We are given 12 crystals of space group I4mm. We look for one whose bulk modulus equals 219.49 GPa to within 10.00 GPa. Each candidate is calculated separately with PBEsol in VASP.

Before starting, we collect the volume per atom of each candidate. These results come from earlier calculations and appear in the table below.

```
candidate	volume per atom (Å³)
CoNiPd	11.90
HfTaNbC3	11.35
Ti2NbCN2	9.94
AlCoAg	13.39
YNbPd	20.00
Y2Sc4InN7	12.37
YScInN3	12.78
Sr4H4Br3Cl	20.42
Zr2NbCN2	11.64
K4Mg4Sb3P	29.78
LaAlPbO4	12.77
Hf2NbCN2	11.33
```

Among crystals of space group I4mm, a larger volume per atom mostly goes with a lower bulk modulus. This is known from earlier results. It helps us choose the next candidate. A first calculation for HfTaNbC3 yields a bulk modulus of 306.51 GPa. We are above the target. We therefore move to a larger volume per atom. The candidate AlCoAg has 13.39 Å³ and gives 148.35 GPa. The linear estimate gives a volume per atom of 12.47 Å³. The best match left is Y2Sc4InN7, at 12.37 Å³. The calculation gives 185.13 GPa. The result falls short of the target. The next candidate should have a smaller volume per atom. We take Zr2NbCN2, whose volume per atom is 11.64 Å³, and obtain 274.00 GPa. The result exceeds the target. The next candidate should have a larger volume per atom. We take CoNiPd, whose volume per atom is 11.90 Å³, and obtain 217.83 GPa. This is within the tolerance. So this crystal is the one we were looking for.